At which share of Se replaced by Te does the lattice parameter a of Pt2Se3S (P3m1) reach 3.844 Å, within 0.020 Å? Calculations with PBE+D3(BJ) in VASP answer this. The data set covers 0, 33.3, 66.7 and 100 % and no other settings.

The first run, at 0 %, gives 3.723 Å. The first run used a setting at one end of the range. Its result was too low. Only settings on one side are left. The next run uses 66.7 % and gives 3.882 Å.

The target lies between the results at 0 % and 66.7 %. So the next run is at 33.3 %, between them. It gives 3.802 Å. There is no setting within the tolerance. The target, 3.844 Å, lies between the results for 33.3 % and 66.7 %. No other setting falls between these two. Of the two, 66.7 % is closer, with 3.882 Å. A linear estimate for the target is about 51 %.

The runs are listed here in the order they were made.

| share replaced (%) | a (Å) |
|---|---|
| 0 | 3.723 |
| 66.7 | 3.882 |
| 33.3 | 3.802 |